I searched for the biaxial strain in the (0001) plane at which the minimum direct gap of Mg2SiGeO6 (R3) is 4.810 eV, give or take 0.050 eV, using PBEsol in GPAW. The setup allows runs at -2, -1, 0, +1 and +2 %, but not at any other setting.

The run at +1 % came first, with 4.498 eV. Too low, but with only one run I couldn't tell which way to move. A second run at +2 % gave 4.198 eV. The last two runs, joined by a straight line, point to roughly 0.0 %. I used 0 %, the closest available, and it gave 4.795 eV. That was close enough, so the search ended after three runs.